The question is at which biaxial strain in the (001) plane the density of AgMo (P4/mmm) reaches 10.522 g/cm³, within 0.020 g/cm³. This is answered by calculations with AM05 in SIESTA. Apart from -1.2, 0, +1.2 and +2.4 %, no settings are accessible to the runs.

Starting at 0 %, the result is 10.747 g/cm³. The value so far is too high. Since stretching a crystal usually lowers its density, the next run uses +2.4 %, which gives 10.519 g/cm³. With this, the tolerance is satisfied and the search was stopped.